At what share of Cd replaced by Li does the distance to the site's neighbours of Cd (hcp) reach 3.041 Å, within 0.002 Å? We answer this with PBEsol calculations in VASP 6.6.1. We can carry out calculations at 0, 2.78, 4.17 and 6.25 %, and at no other settings.

We started at 0 %, which gives 3.093 Å.

Starting from an extreme setting gave a value above the target. That leaves only the settings on one side, and 2.78 % comes next, at 3.040 Å. That is within the tolerance of the target, so the search stops here.